The target is a minimum direct gap of 1.447 eV for Bi2SeO2 (I4/mmm), within 0.020 eV. The setting to vary is biaxial strain in the (001) plane. Each run uses RPBE in Elk 10.4.9. A separate method was used for the structures. They were relaxed with PBEsol first. The settings at which a calculation may be performed are restricted to -1.6, -0.8, 0, +0.8 and +1.6 %.

A first calculation at 0 % gives 1.564 eV. The value is too high. With one run, the direction is open. A second run at +0.8 % yields 1.450 eV. This is within the tolerance. The search ends here.